## A crystal with the wanted Young's modulus, picked from crystals of space group P4/nmm

Goal: find which of 10 crystals of space group P4/nmm has a Young's modulus of 52 GPa, within 7 GPa. We calculate the Young's modulus one candidate at a time with PBEsol in the unnamed plane-wave code.

For a start, here is the volume per atom of each candidate from earlier calculations.

| candidate | volume per atom (Å³) |
|---|---|
| KAgTe | 29.255 |
| MnZnGe | 14.077 |
| Ta2Ni3 | 13.293 |
| ZrNiGe2 | 15.775 |
| TiS | 14.771 |
| ZrTiAg | 18.483 |
| HfTaC2 | 11.526 |
| BaGa2 | 26.946 |
| LaMnAs | 19.910 |
| NiIrGe | 13.030 |

Among crystals of space group P4/nmm, a larger volume per atom mostly goes with a lower Young's modulus in earlier results. We use that to guide the choice.

HfTaC2 goes first and gives 529 GPa. Since the value exceeds the target, the next candidate is KAgTe, whose volume per atom is larger at 29.255 Å³. Its result is 31 GPa. Going by a linear estimate, the target sits at a volume per atom of about 28.507 Å³. We ran BaGa2 (26.946 Å³), the closest left, and got 50 GPa. That settles it: this is the crystal we were looking for.